Calculations with PBEsol in the unnamed plane-wave code were run one candidate at a time to find which of 16 silicon-doped crystals had a substitution energy of 2.162 eV, within 0.200 eV.

The change in volume per atom of each candidate was already known from earlier calculations and is listed below.

```
candidate,crystal structure,defect,change in volume (%)
Ga4Sb3As,P-43m,"Si-doped, cell of 32 atoms",-0.53
GaAlP2,I-42d,"Si-doped, cell of 32 atoms",-0.95
Zn3Al2SnO8,Cm,"Si-doped, cell of 28 atoms",0.48
NiPdGe,P4/nmm,"Si-doped, cell of 24 atoms",-0.78
In3Sb2As,Imm2,"Si-doped, +2.25% biaxial strain in the (001) plane, cell of 30 atoms",-1.28
FeNi3,Cu3Au type,"Si-doped, cell of 32 atoms",0.31
TaNbAl2N4O2,P1,"Si-doped, cell of 30 atoms",3.63
Ti8C5,R-3m,"Si-doped, cell of 26 atoms",3.67
MgSe,wurtzite,"Si-doped, cell of 72 atoms",0.39
Ga2SbAs,R3m,"Si-doped, cell of 28 atoms",-0.68
RbKAs2F12,P-1,"Si-doped, cell of 32 atoms",-0.74
TaNbP2,Imm2,"Si-doped, cell of 36 atoms",0.37
In6SbP5,Cm,"Si-doped, cell of 36 atoms",0.18
Hf2Ti4C3N3,Cm,"Si-doped, cell of 24 atoms",4.50
Mg2AlIn,P2/m,"Si-doped, cell of 32 atoms",-0.54
Al4Ga4As3P5,Cm,"Si-doped, cell of 32 atoms",0.63
```

Among silicon-doped crystals, earlier results indicated that the substitution energy was mostly higher where the change in volume per atom was larger. The search was guided by this.

The calculation for the first candidate, Si-doped TaNbP2, gave 1.546 eV.

Because the last result was too low, Si-doped Al4Ga4As3P5, with a larger change in volume per atom of 0.63 %, was calculated next and gave 2.014 eV.

This crystal met the requirement, and no further candidates were checked.